Sought is the biaxial strain in the (010) plane at which RbHO (P2_1/m) has a density of 3.487 g/cm³, within 0.005 g/cm³. Calculations with PBEsol in GPAW are used. The settings available for runs are limited to -0.75, 0, +0.75 and +1.5 %.

The first run, at 0 %, gives 3.452 g/cm³. It is known that stretching a crystal usually lowers its density. With the current value too low, -0.75 % was therefore chosen next, and 3.484 g/cm³ was obtained. Since the target is reached within the tolerance, the search is complete.